At what biaxial strain in the (001) plane does the band gap of LiAlO2 (P4_12_12) reach 5.355 eV, to within 0.006 eV? We answer this with calculations using r2SCAN in VASP. We did not relax the structures with the same method: that step had already been done with PBEsol. The choice is restricted to -0.5, 0, +0.5 and +1 %, since these are the only settings at which a run can be made.

We begin at 0 % and obtain 5.430 eV. The value is too high, but from one run we cannot tell the direction. So we try +1 %, which gives 5.354 eV. This is within the tolerance, and the search ends here after two runs.